Looking through crystals of space group Cm for the target formation energy

This search covers 11 crystals of space group Cm. The aim is a formation energy of -2.633 eV/atom, within 0.090 eV/atom, calculated with SevenNet-l3i5 in SevenNet 0.13.0, one crystal after another. The volumes per atom of the candidates come from earlier calculations and are listed below.

```json
[
  {"candidate": "ScGaO3", "volume per atom (Å³)": 11.639},
  {"candidate": "ScIn3O6", "volume per atom (Å³)": 13.429},
  {"candidate": "YGa2InO6", "volume per atom (Å³)": 12.804},
  {"candidate": "AlGa5P6", "volume per atom (Å³)": 20.823},
  {"candidate": "Hf2TiNbO8", "volume per atom (Å³)": 13.483},
  {"candidate": "Mg4TeSeS2", "volume per atom (Å³)": 26.583},
  {"candidate": "NaLiY2Te4", "volume per atom (Å³)": 30.701},
  {"candidate": "CaZn3O4", "volume per atom (Å³)": 13.660},
  {"candidate": "AlIn4SbAs4", "volume per atom (Å³)": 29.699},
  {"candidate": "ScAlGaN3", "volume per atom (Å³)": 12.307},
  {"candidate": "TaWMoAsP2", "volume per atom (Å³)": 15.735}
]
```

Within crystals of space group Cm, earlier results show that a larger volume per atom mostly means a higher formation energy. The search relies on this rule for these crystals only. Starting candidate ScAlGaN3. Result: -1.143 eV/atom. The result lies above the target. Next is ScGaO3, whose volume per atom is smaller (11.639 Å³), and it yields -2.608 eV/atom. That matches -2.633 eV/atom, and the search ends with this crystal after two runs.